To find the share of Li replaced by K at which the mean nearest-neighbour distance of Li2S (antifluorite) is 2.7231 Å, within 0.0400 Å, I ran a series of calculations with PBEsol in VASP 6.6.1. Bear in mind that the calculations can be set up at 0, 37.5, 50, 87.5 and 100 % and at no other settings.

My starting point was 100 %, and the result there was 3.1797 Å.
With the first run at the very end of the range and its value too high, there was just one direction left to go. 50 % came next and gave 2.9183 Å.
From a linear estimate based on the last two runs, the target should lie near 13 %, so I went to the nearest available setting, 0 %, and got 2.4482 Å.
On a straight line through the previous two points the target falls at about 29 %. Taking the nearest setting, 37.5 %, gave 2.7183 Å.
Since this lies within the tolerance, the search was complete after four runs.